## Finding a crystal with a chosen minimum optical phonon frequency among crystals of space group Pm

We have 8 crystals of space group Pm. We want one with a minimum optical phonon frequency of 88.29 cm⁻¹, give or take 3.00 cm⁻¹. Each candidate is calculated in turn with PET-OMat-S in UPET 0.3.1. Earlier calculations give the bulk modulus of each candidate. The table lists these values.

<table>
<tr><th>candidate</th><th>bulk modulus (GPa)</th></tr>
<tr><td>Ti3VSi3Ge</td><td>143.9</td></tr>
<tr><td>Zn3Pt3Sn2</td><td>91.5</td></tr>
<tr><td>Cd3Ni3S4</td><td>51.5</td></tr>
<tr><td>ZrTa3Si4</td><td>185.9</td></tr>
<tr><td>HfSn2N4</td><td>90.7</td></tr>
<tr><td>Zn2Hg4Te3Se3</td><td>39.2</td></tr>
<tr><td>CoPtIr2Si4</td><td>194.6</td></tr>
<tr><td>AlInB2N4</td><td>176.1</td></tr>
</table>

Earlier results on crystals of space group Pm help here. Where the bulk modulus is higher, the minimum optical phonon frequency is mostly higher. The next candidate is chosen on this basis.

We calculate Ti3VSi3Ge first. Its minimum optical phonon frequency is 139.99 cm⁻¹. We are above the target. We pick a crystal with a lower bulk modulus. That is Cd3Ni3S4, with 51.5 GPa, and it gives 30.88 cm⁻¹. The linear estimate from the last two results is a bulk modulus of about 100.1 GPa. Among the remaining candidates, Zn3Pt3Sn2 is nearest, with 91.5 GPa. The result is 48.64 cm⁻¹. The search ends here without a match. From the results so far and the rule that guided the search, the wanted crystal should have a bulk modulus between 91.5 GPa and 143.9 GPa. None of the untried candidates has a bulk modulus in that range. The closest result was that of Zn3Pt3Sn2, at 48.64 cm⁻¹.